Here is how I searched 10 crystals that contain germanium for a Debye temperature of 438.6 K, to within 20.0 K. Each candidate was calculated separately with PBE in VASP. Here are the candidates with their mean atomic mass, which I had beforehand:

| candidate | structure | mean atomic mass (u) |
|---|---|---|
| HfGeN2O | Cc | 59.0 |
| Hf2GeSnO8 | Immm | 56.4 |
| ZrGeO4 | Pmn2_1 | 38.0 |
| Ge2SeS | R-3m | 64.1 |
| Zr3GeO8 | Pmmm | 39.5 |
| TiGeO4 | F-43m | 30.7 |
| Li8SiGeO8 | Amm2 | 15.8 |
| Si4GeC3 | P-43m | 27.6 |
| Si7GeC8 | P3m1 | 22.8 |
| Zr3GeO8 | Cmmm | 39.5 |

The choice was guided by earlier results on crystals that contain germanium: those with a higher mean atomic mass mostly have a lower Debye temperature.

The first crystal I calculated was TiGeO4, which gave 367.9 K. As the last result was too low, the search moved to a lower mean atomic mass and took Si7GeC8 (22.8 u), giving 1060.7 K. Joining the last two results with a straight line, I expected the target at a mean atomic mass of roughly 29.9 u. So I took Si4GeC3 (27.6 u) and got 772.0 K. I've now made three runs in total and found no crystal that fits. Given the rule I followed in choosing candidates, the results point to a mean atomic mass somewhere from 27.6 u to 30.7 u, yet no remaining candidate sits in that interval. TiGeO4 came nearest, with 367.9 K.